Among 11 crystals that contain aluminium, we look for one with a minimum direct gap of 0.480 eV, within 0.090 eV. We calculate candidates one by one with PBE+D3(BJ) in the unnamed plane-wave code.

The next table collects the volume per atom for each candidate, as found in earlier calculations.

| candidate | volume per atom (Å³) |
|---|---|
| Al2SbBr (Cm) | 27.78 |
| AlB3P2N2 (Pmm2) | 12.66 |
| GaAlN2 (P-4m2) | 10.97 |
| AlBN2 (P-3m1) | 12.27 |
| AlBiO3 (R-3) | 13.93 |
| Al8Se7S (Cm) | 24.14 |
| Al8Te2Se3S3 (P3m1) | 24.71 |
| AlBN2 (Imm2) | 9.60 |
| Al2PBrCl2 (P2/m) | 26.34 |
| AlCuSe2 (R-3m) | 21.58 |
| Al2BiBr (Cm) | 28.19 |

Earlier results on crystals that contain aluminium point to a trend: where the volume per atom is larger, the minimum direct gap is mostly smaller. This trend guides the choice. First we calculate Al2PBrCl2, which gives a minimum direct gap of 1.925 eV. Too high. A larger volume per atom should help, so we try Al2BiBr (28.19 Å³) and get 0.349 eV. A linear estimate from the last two results points to a volume per atom of about 28.04 Å³. We take Al2SbBr, at 27.78 Å³ the closest remaining candidate, and obtain 0.542 eV. With this crystal the search is complete after three runs, since it is the one we are looking for.